Among 13 point defects in crystals that contain tungsten, I looked for one with a change in volume per atom of 0.353 % to within 0.070 %, running PBE+D3(BJ) in VASP 6.6.1 on one candidate after the other. Earlier calculations already provide the distance to the site's neighbours of all candidates:

| candidate | crystal structure | defect | mean distance to neighbours (Å) |
|---|---|---|---|
| WSnSe2S2 | P3m1 | Mo-doped, cell of 24 atoms | 2.524 |
| ReWMo2S8 | Imm2 | 12.5% N | 2.048 |
| WMo2Se3S3 | Cm | 11.1% P | 2.432 |
| W2Se3S | P3m1 | 8.33% Br | 2.629 |
| W2SeS3 | Pmn2_1 | As-doped, cell of 24 atoms | 2.544 |
| TaWSe4 | P-6m2 | 25% Bi | 3.081 |
| NbWSe2S2 | P-6m2 | 12.5% Br | 2.644 |
| Nb2W2Se7S | Pm | Br-doped, cell of 24 atoms | 2.660 |
| TiWTe2S2 | P-6m2 | Se-doped, cell of 24 atoms | 2.498 |
| NbW2MoSe8 | Pmm2 | S-doped, cell of 24 atoms | 2.410 |
| W2Mo2SeS7 | P3m1 | Cl-doped, cell of 48 atoms | 2.498 |
| WMoTe2S2 | P3m1 | As-doped, cell of 36 atoms | 2.569 |
| WMo3Te8 | Pm | 12.5% Sb | 2.818 |

In earlier results for point defects in crystals that contain tungsten, the distance to the site's neighbours and the change in volume per atom mostly rise together. A larger distance to the site's neighbours therefore points to a larger change in volume per atom, and that guides the choice.

The first candidate is Br-doped Nb2W2Se7S, with a change in volume per atom of 0.474 %.

That is too high, so the next pick has a smaller distance to the site's neighbours: NbWSe2S2 with 12.5% Br, with 2.644 Å. It gives 0.377 %.

The value is acceptably close to 0.353 %, which makes this crystal the answer.